# Search over strain along [100] under uniaxial stress for the target uniaxial stress of HfCd2Cu4SnS8 (Amm2)

The question is which strain along [100] under uniaxial stress gives HfCd2Cu4SnS8 (Amm2) a uniaxial stress of 1.05 GPa, within 0.10 GPa. It was answered by calculations with PBEsol in VASP 6.6.1. Calculations are available only at the following settings: -1.6, -0.8, +0.8 and +1.6 %.

The search begins at -1.6 %, which gives -1.12 GPa.

The value so far is too low. Since more stretching needs more tensile stress, the next setting to try is -0.8 %, which gives -0.56 GPa.

A straight line through the last two runs reaches the target at about +1.50 %. The nearest available setting is +1.6 %, which gives 1.11 GPa.

The search is finished: the result lies within the tolerance, reached in three runs.